Calculations with PBEsol, done in Quantum ESPRESSO, are used to find the biaxial strain in the (001) plane at which the Poisson's ratio of GaAlN2 (P4/mmm) comes to 0.2051, within a tolerance of 0.0005. For reference, the available settings are -2.4, -1.2, 0, +1.2 and +2.4 %, and no others.

A first run is made at 0 %. The result is 0.2014. The first value falls short of the target. A second run at +2.4 % shows the direction of change and gives 0.1950. From the last two runs, a linear estimate gives roughly −1.4 %. The next run is at −1.2 %, the nearest available setting, with a result of 0.2035. A linear estimate based on the two most recent runs points to about −1.9 %. Running at the nearest setting, −2.4 %, gives 0.2052. The value of 0.2052 at −2.4 % is close enough to 0.2051, so the search ends here after four runs.